The question here is at which strain along the line at right angles to a shortest lattice vector under uniaxial stress the maximum zone-centre phonon frequency without LO shift of C (single layer) reaches 1693.91 cm⁻¹, within 4.00 cm⁻¹. Calculations with SCC-DFTB+LJ in DFTB+ 25.1 are used to answer it. Calculations are available only at the following settings: 0, +1.2, +2.4 and +4.8 %.

At 0 %, the first run gives 1778.50 cm⁻¹. Starting at the limit of the range, the first run gave too high a value. The remaining settings all lie on one side of it. Of these, +1.2 % comes next. Its run gives 1759.81 cm⁻¹. Drawing a straight line through the two most recent results, the target lies at roughly +5.4 %. At the nearest setting, +4.8 %, the result is 1692.59 cm⁻¹. This is within the tolerance, so the search ends here after three runs.